The aim is to find, among 15 crystals of space group Cm, a crystal whose transverse speed of sound is 2.9 km/s to within 0.1 km/s. Candidates were calculated one after another using PET-MAD-S 1.6 in UPET.

The table below gives, for each candidate, the mean nearest-neighbour distance obtained in earlier calculations.

<table>
<tr><th>candidate</th><th>mean nearest-neighbour distance (Å)</th></tr>
<tr><td>AlGa4In2AuSb8</td><td>2.6746</td></tr>
<tr><td>ScHfVW2Mo</td><td>2.7979</td></tr>
<tr><td>MgCdSn3Se5</td><td>2.8080</td></tr>
<tr><td>Al3Ga2InAs3P3</td><td>2.4026</td></tr>
<tr><td>Y3ScGaInN6</td><td>2.2382</td></tr>
<tr><td>ZnCd2HgSe4</td><td>2.5579</td></tr>
<tr><td>BaMgBr2F2</td><td>2.3245</td></tr>
<tr><td>Ag10P2S8ICl3</td><td>2.3623</td></tr>
<tr><td>Ga5AsP3N</td><td>2.2142</td></tr>
<tr><td>GeSn2Sb</td><td>2.8114</td></tr>
<tr><td>Mg3Zn3Se5S</td><td>2.4547</td></tr>
<tr><td>TaNb4N5</td><td>2.2231</td></tr>
<tr><td>Ir3Te5Se</td><td>2.6105</td></tr>
<tr><td>In2BAsP2</td><td>2.2081</td></tr>
<tr><td>ZnGaAuSe3</td><td>2.4337</td></tr>
</table>

In earlier results for crystals of space group Cm, crystals with a larger mean nearest-neighbour distance have mostly shown a lower transverse speed of sound. This observation is used to choose among the candidates.

1. For ScHfVW2Mo, the first candidate, the calculated transverse speed of sound is 2.5 km/s.
2. To raise the result, a candidate with a smaller mean nearest-neighbour distance is needed. Ir3Te5Se, at 2.6105 Å, gives 2.2 km/s.
3. Against the rule of thumb, Ir3Te5Se takes the result further from the target. This indicates that the mean nearest-neighbour distance does not account for everything, and the search is continued. The next candidate is ZnGaAuSe3, selected for its smaller mean nearest-neighbour distance of 2.4337 Å, since the previous value was too low. Its result is 1.7 km/s.
4. With ZnGaAuSe3, the result departed from the target despite the rule of thumb. Other factors besides the mean nearest-neighbour distance evidently play a part, and the search goes on. As the result falls short of the target, the search moves to a smaller mean nearest-neighbour distance. The next candidate, In2BAsP2 (2.2081 Å), yields 2.9 km/s.

The result falls within the tolerance, so this crystal is the one that was looked for, and the search ends after four runs.